Finding the biaxial strain in the (10-10) plane for a target band gap in AlGa2N3 (P3m1)

This search concerns AlGa2N3 (P3m1) and its band gap. The target is 3.54 eV, with a tolerance of 0.02 eV. The setting to vary is the biaxial strain in the (10-10) plane, and the runs use HSE06@PBE in GPAW. Before these calculations, the structures were relaxed with another method. That method was PBEsol. We can run calculations at the following settings only: -1.6, -0.8, 0, +0.8 and +1.6 %.

The first run is at 0 %. It gives 3.69 eV.
This is too high. With one run, the right direction is unknown. The second run uses -1.6 %. Its result is 3.81 eV.
By a linear estimate, the target lies at about +2.00 %. We take the nearest available setting, +1.6 %. The result is 3.39 eV.
A linear estimate from the last two runs puts the target near +0.46 %. The closest setting that can be used is +0.8 %. The run there gives 3.54 eV.
This value, 3.54 eV at +0.8 %, lies within the tolerance. The search ends here after four runs.